### Screening crystals of space group Cm for a target effective hole mass

You want to know which of 12 crystals of space group Cm comes to an effective hole mass of 0.155 mₑ, give or take 0.030 mₑ. I work through them one at a time with r2SCAN in VASP. Here is the band gap for each candidate, as known from earlier calculations.

```json
[
  {"candidate": "Al8In2Sb5P5", "band gap (eV)": 0.75},
  {"candidate": "ZnHgSe2", "band gap (eV)": 0.39},
  {"candidate": "Al4PN3", "band gap (eV)": 0.80},
  {"candidate": "AlIn4As3P2", "band gap (eV)": 0.80},
  {"candidate": "AlGa2In2As4P", "band gap (eV)": 0.85},
  {"candidate": "Zn3CdTeSeS2", "band gap (eV)": 0.92},
  {"candidate": "Ga3InAsP3", "band gap (eV)": 1.37},
  {"candidate": "K2Na2H4Se3S", "band gap (eV)": 3.14},
  {"candidate": "Al2Ga2SiO8", "band gap (eV)": 4.13},
  {"candidate": "MgZn2CdSeS3", "band gap (eV)": 2.30},
  {"candidate": "MgZnCd2S4", "band gap (eV)": 2.16},
  {"candidate": "Al3GaPN3", "band gap (eV)": 0.75}
]
```

I let earlier results for crystals of space group Cm guide the choice. In those, the effective hole mass is mostly larger where the band gap is larger. For Al8In2Sb5P5, the first candidate, the effective hole mass comes out at 0.328 mₑ. Since the result lies above the target, I pick ZnHgSe2, whose band gap is smaller at 0.39 eV. It gives 0.136 mₑ. It falls within the tolerance, so this crystal is the one, found after two runs.